For GaN (wurtzite) I look for the strain along [1-100] under uniaxial stress that brings the uniaxial stress to -6.8 GPa within 0.7 GPa. The runs are Stillinger-Weber calculations done in LAMMPS 22 Jul 2025. Only the settings -2.4, -1.2, +1.2 and +2.4 % are open to calculation.

Beginning with -1.2 %, I get -3.3 GPa.

So far the result is too high. It is known that more stretching needs more tensile stress. This points me to -2.4 %, and that run gives -6.7 GPa.

This is within the tolerance, so I stop here.